### Search over pressure for a target volume per atom of Ti2AlAuO6 (P4/mmm)

At which pressure does the volume per atom of Ti2AlAuO6 (P4/mmm) come to 10.54 Å³, to within 0.04 Å³? Calculations with MACE-MPA-0 in MACE 0.3.16 are used to find out. Permitted settings for the runs: 0, 3, 6, 9 and 12 GPa.

The first run, at 0 GPa, gives 11.15 Å³. The last value is too high. Because pressure lowers the volume per atom, the search moves to 3 GPa. The result there is 10.92 Å³. The linear estimate is 8.0 GPa. The next run is therefore at 9 GPa, and it gives 10.54 Å³. This meets the target of 10.54 Å³ within the tolerance, and the search stops here.